To find the thickness of a film with (100) faces at which TiSi2 (Cmcm) has a density of states near the Fermi level of 1.15 states/eV per atom (within 0.03 states/eV per atom), I ran PBE calculations in GPAW 26.7.0. Only 3.5, 5.3, 7.1 and 8.9 Å are available as settings for the runs.

A first calculation at 5.3 Å returns 0.93 states/eV per atom.

This falls short of the target. A second run at 3.5 Å is needed to see which way to move, and it gives 1.16 states/eV per atom.

With this result inside the tolerance, the search is complete after two runs.